What we set out to find was the biaxial strain in the (0001) plane that brought the strain normal to the plane of BP (wurtzite) to 0.119 % within 0.010 %, using PBE calculations in GPAW. Only the settings -1, -0.5, +0.5 and +1 % are admissible for the calculations.

To begin with we ran at -0.5 %, and the result was 0.056 %.

Since a crystal that is stretched in a plane usually gets thinner across it, and our value was too low, we went to -1 % next. It came out at 0.115 %.

That landed within the tolerance, which ended the search.